A worked example: setting the in-plane stress of BaTiO3 (P4mm) through the biaxial strain in the (100) plane

In this example we ask at which biaxial strain in the (100) plane the in-plane stress of BaTiO3 (P4mm) reaches 1.49 GPa, within 0.30 GPa. We answer the question with calculations using PET-MAD-S 1.6 in UPET. The available settings are limited to -1.5, -0.75, +0.75 and +1.5 %, and the answer must be sought among these.

Our starting point is -0.75 %, which gives -1.74 GPa. The current value is too low. From physics we expect the following: more stretching needs more tensile stress. Following this, we continue with +0.75 % and obtain 1.57 GPa. This is within the tolerance of the target, so the search ends here after two runs. If we interpolate between the results, we find that exactly 1.49 GPa would be obtained at approximately +0.714 %.